The task is to find the share of Cr replaced by Al giving ZnCr2S4 (spinel) a formation energy of -1.0726 eV/atom, to within 0.0100 eV/atom. Runs are done with PBE in SIESTA 5.4.2. Only the settings 0, 25, 50, 75 and 100 % are available for runs.

We start at 25 % and obtain -0.9105 eV/atom. The value is too high. With one run the direction is unknown, so we try 75 %, which gives -1.0235 eV/atom. The last two runs, joined by a straight line, point to about 97 %. The nearest setting available is 100 %, which gives -1.0768 eV/atom. This is within tolerance of the target, so the search ends.